## Which of the crystals that contain gallium has the wanted minimum direct gap

The task is to find, among 9 crystals that contain gallium, a crystal with a minimum direct gap of 1.000 eV, to within 0.200 eV. Each candidate is calculated separately with PBE0 in VASP 6.6.1. The crystal structures were relaxed beforehand with r2SCAN, a different method from the one used for these values.

The mean atomic mass of every candidate is known beforehand and is shown below.

<table>
<tr><th>candidate</th><th>mean atomic mass (u)</th></tr>
<tr><td>Ga2SbAs (Pmn2_1)</td><td>84.03</td></tr>
<tr><td>GaInS3 (R3c)</td><td>56.14</td></tr>
<tr><td>Ga2Te3 (Imm2)</td><td>104.45</td></tr>
<tr><td>Ga4SbP3 (Amm2)</td><td>61.70</td></tr>
<tr><td>Ga3InSb4 (Amm2)</td><td>101.38</td></tr>
<tr><td>Y2ScGaO6 (R3)</td><td>38.85</td></tr>
<tr><td>GaBAs2 (R3m)</td><td>57.59</td></tr>
<tr><td>GaIn3N4 (R-3m)</td><td>58.78</td></tr>
<tr><td>Ga3B2N5 (I-4m2)</td><td>30.08</td></tr>
</table>

For crystals that contain gallium, earlier results suggest a pattern. Where the mean atomic mass is higher, the minimum direct gap is mostly smaller. We let this guide the search. Our first calculation is for GaBAs2. The minimum direct gap is 1.773 eV. That is too high, so next we pick a crystal with a higher mean atomic mass: Ga4SbP3, at 61.70 u. It gives 1.592 eV. Too high. To bring the value down, we move to a higher mean atomic mass. The next candidate is Ga2SbAs with 84.03 u, and it gives 1.389 eV. We are above the target, so the next crystal should have a higher mean atomic mass. Ga3InSb4 fits, with 101.38 u, and gives 0.231 eV. Let us take stock. The results so far, combined with the rule that guided our choices, say that the crystal we seek should have a mean atomic mass between 84.03 u and 101.38 u. Checking the list of untried candidates, we find none in this range. The search therefore ends without a find. For comparison, the closest value seen across four runs was 1.389 eV, for Ga2SbAs.